What biaxial strain in the (001) plane gives W2Mo2SeS7 (Pm) the band gap we want?

The question here is which biaxial strain in the (001) plane brings the band gap of W2Mo2SeS7 (Pm) to 1.494 eV, within 0.008 eV. We answer it with HSE06@PBE calculations in GPAW. The structures themselves were not relaxed in these calculations. That step had been done earlier with r2SCAN+D3(BJ). Only -2.4, -1.6, -0.8 and 0 % are available as settings for the runs.

To begin with, a run at 0 % gives 1.345 eV.

The opening run sat at one end of the range of settings, and its value was too low. With only one direction left to explore, we move to -0.8 %, which produces 1.409 eV.

On a straight line through the last two points, the target sits at about -1.86 %. The closest setting available is -1.6 %, with a result of 1.454 eV.

The linear estimate from the last two runs is about -2.31 %. The nearest setting to that is -2.4 %, and the run there gives 1.496 eV.

This is close enough to the target of 1.494 eV, and the search stops.